Finding the biaxial strain in the (100) plane that gives Na4CuPdF8 (P-1) a chosen density

For Na4CuPdF8 (P-1), the density should reach 3.863 g/cm³, within 0.005 g/cm³. The biaxial strain in the (100) plane needed is found with PBEsol in the unnamed code. The choice is limited to -1.6, -0.8, 0, +0.8 and +1.6 %, since runs are possible only there.

The first run, at -1.6 %, gives 3.885 g/cm³.

The value so far is too high. Since stretching a crystal usually lowers its density, the next setting is 0 %, which gives 3.835 g/cm³.

A straight line through the last two runs reaches the target at about -0.90 %. The nearest available setting, -0.8 %, gives 3.860 g/cm³.

That is close enough to 3.863 g/cm³. The search needed three runs in all.